The question is what biaxial strain in the (001) plane brings the volume per atom of Zr2N (rutile) to 15.199 Å³, give or take 0.050 Å³. It is settled by PET-OMat-S calculations in UPET 0.3.1. No setting other than -4.5, -3, -1.5 and 0 % can be run.

The search begins at 0 %, which gives 16.165 Å³. -1.5 % is tried next because the value so far is too high and stretching a crystal usually gives it more volume. The result is 15.886 Å³. On a linear estimate the target lies at about -5.2 %. The nearest setting that can be used is -4.5 %. It gives 15.182 Å³. This is close enough, and the search ends.